To find a crystal with a c-axis lattice thermal conductivity at 300 K of 9 W/(m K), within 1 W/(m K), among 11 crystals of space group P3m1, we calculate the c-axis lattice thermal conductivity at 300 K of the candidates one by one, with PBEsol in VASP.

From earlier calculations we already know the Debye temperature of every candidate. They are collected here.

| candidate | elastic Debye temperature (K) |
|---|---|
| LaYO3 | 346.72 |
| Ga3SbAsP | 310.94 |
| AlGa2N3 | 682.85 |
| Sc2InN3 | 429.38 |
| Al2InP3 | 414.53 |
| Al3Ga3AsP5 | 440.50 |
| Al4Sb3As | 293.37 |
| MgZn2TeSe2 | 231.80 |
| AlInAsP | 322.73 |
| Al2GaInSb4 | 240.88 |
| AlGa2As2P | 376.30 |

Among crystals of space group P3m1, a higher Debye temperature has mostly gone with a higher c-axis lattice thermal conductivity at 300 K in earlier results. We use this to decide which candidate to try.

We start with AlInAsP, which gives 27 W/(m K).

Too high. The next candidate, MgZn2TeSe2, has a lower Debye temperature of 231.80 K and gives 6 W/(m K).

Treating the last two results as lying on a straight line, we expect the target near a Debye temperature of 244.79 K. We take Al2GaInSb4, whose Debye temperature of 240.88 K is closest, and get 9 W/(m K).

The search is complete after three runs, since this crystal meets the requirement.